Here we search among crystals. There are 11 point defects in crystals that contain silicon to choose from. We want a substitution energy of 2.5 eV (within 0.2 eV). Each calculation uses VASP 6.6.1 with PBEsol and covers one candidate.

From earlier calculations, we have the following values of change in volume per atom.

| candidate | crystal structure | defect | change in volume (%) |
|---|---|---|---|
| CoNi3Si8 | Pm-3m | Au-doped, cell of 24 atoms | 4.6 |
| RuSi | CsCl type | P-doped, cell of 32 atoms | −0.1 |
| TiSi | Cmmm | Zr-doped, +1.2% biaxial strain in the (100) plane, cell of 32 atoms | 1.1 |
| CoNiSi4 | P4/mmm | Mn-doped, cell of 24 atoms | 0.7 |
| W2MoSi6 | Fmmm | In-doped, cell of 27 atoms | 2.4 |
| Si5GeSn2 | Cmm2 | Ga-doped, cell of 32 atoms | 0.3 |
| Zr3Si3N8 | R3 | Ge-doped, cell of 28 atoms | 5.0 |
| Al2SiO5 | P-1 | Zn-doped, cell of 32 atoms | 1.9 |
| Pt2Si | I4/mmm | Pd-doped, cell of 24 atoms | −0.1 |
| Si3Sn2C | P3m1 | In-doped, cell of 24 atoms | 1.3 |
| SiP2 | Pa-3 | Sb-doped, cell of 24 atoms | 4.1 |

We can use a trend seen in point defects in crystals that contain silicon. Those with a larger change in volume per atom mostly have a higher substitution energy.

1. Our first calculation is for Ga-doped Si5GeSn2. It gives 0.0 eV.
2. With the result below the target, the search moved to In-doped W2MoSi6, whose change in volume per atom is larger at 2.4 %, and obtained 2.4 eV.

That is our crystal. In total we made two runs.